Choosing among films with (001) faces by ionisation energy

Exercise: which of 15 films with (001) faces has an ionisation energy of 6.907 eV, within 0.100 eV? The ionisation energy is calculated with r2SCAN+rVV10 in VASP, one candidate at a time. The atomic positions and cells had already been relaxed with r2SCAN.

Start with what is known. Earlier calculations give the following band gaps for the candidates.

```
candidate      crystal structure             film  band gap (eV)
Si(001)                  diamond  8.2 Å, H-capped          1.695
HfSnO4(001)               P2_1/c           10.7 Å          2.997
ScNbO4(001)                 P2/c           10.1 Å          3.462
CsReO4(001)             I4_1/amd           14.7 Å          4.501
HfMoN2O2(001)               C2/m           13.0 Å          1.473
MgSiO3(001)                 C2/c            7.4 Å          3.762
TiO2(001)                 rutile            7.4 Å          1.890
MgHf2O5(001)                Cmcm           10.4 Å          4.101
KHgS(001)                   C2/m           21.3 Å          1.284
RuTe2(001)                  Pa-3           12.8 Å          0.532
SiO2(001)                 rutile           12.1 Å          3.293
AgCl(001)              rock salt           10.9 Å          1.573
SnO2(001)                  Fd-3m            8.9 Å          1.581
NaReO4(001)               I4_1/a           11.5 Å          3.808
PbF2(001)                   Pnma           15.3 Å          4.830
```

Earlier results for films with (001) faces show that those with a larger band gap mostly have a higher ionisation energy. We use this to choose the next candidate. First we calculate Si(001). This gives 5.314 eV. We are too low. A crystal with a larger band gap should help. SiO2(001) has 3.293 eV and gives 6.970 eV. This crystal meets the target of 6.907 eV. We stop after two runs.